# Search over thickness of a film with (100) faces for a set mean nearest-neighbour distance in GeO2 (rutile)

This entry looks for the thickness of a film with (100) faces at which GeO2 (rutile) has a mean nearest-neighbour distance of 1.841 Å, within 0.002 Å. The runs use PBE in CP2K. Calculations can be run at 4.4, 6.6, 8.9 and 11.1 Å and at no other settings.

First run: 1.875 Å at 6.6 Å.

The value is above the target. A second run at 4.4 Å is needed to find the direction. It gives 1.842 Å. This is within the tolerance of the target. The search ends.